**Tuning the change in volume per atom of SiTeO4 (Cmmm) by pressure**

Using VASP 6.6.1 with PBE, runs at several values of the pressure are made until the change in volume per atom of SiTeO4 (Cmmm) is within 0.3 % of −8.2 %. Runs are available only at the following settings: 5, 10, 15 and 20 GPa.

At 5 GPa, the starting point, the result is −2.5 %.
A first run at the edge of the range gave too high a value. There is nothing further out to try, so the search moves inward to 10 GPa, which yields −4.7 %.
Drawing a straight line through the last two results puts the target near 18.0 GPa. The closest setting on offer is 20 GPa, and it gives −8.4 %.
This result is close enough to the target of −8.2 %, and the search stops after three runs.

Here is the full list of runs, kept in the order in which they were made.

| pressure (GPa) | change in volume (%) |
|---|---|
| 5 | −2.5 |
| 10 | −4.7 |
| 20 | −8.4 |